We want to find the biaxial strain in the (111) plane at which Ba2ZrPbO6 (Fm-3m) has a strain normal to the plane of −0.72 %, give or take 0.20 %. The runs use PBEsol in Quantum ESPRESSO. The settings available for a run are -2, -1, +1 and +2 %, and nothing in between.

To begin, we calculate at −2 %. The result is 1.68 %. The current result is too high. It is known that a crystal that is stretched in a plane usually gets thinner across it, so the search continues with +1 %. This gives −0.77 %. The result falls within the tolerance, which completes the search.